Thickness of a film with (11-20) faces and the density of states near the Fermi level of ZrHf2CN (R3m)

The target is a density of states near the Fermi level of 0.814 states/eV per atom for ZrHf2CN (R3m), within 0.010 states/eV per atom. To find the thickness of a film with (11-20) faces that gives it, runs with PBEsol in Quantum ESPRESSO were made. Calculations can only be run at 4.9, 6.5, 8.1 and 9.7 Å.

At 9.7 Å, the first run gives 0.689 states/eV per atom.
A value that is too low, from a first run at an extreme setting, leaves settings on one side only. Next in line was 8.1 Å, which gave 0.743 states/eV per atom.
The last step went the right way but not far enough, so the next run is at 6.5 Å, further on. It gives 0.809 states/eV per atom.
Since the result falls within the tolerance of the target, the search ends.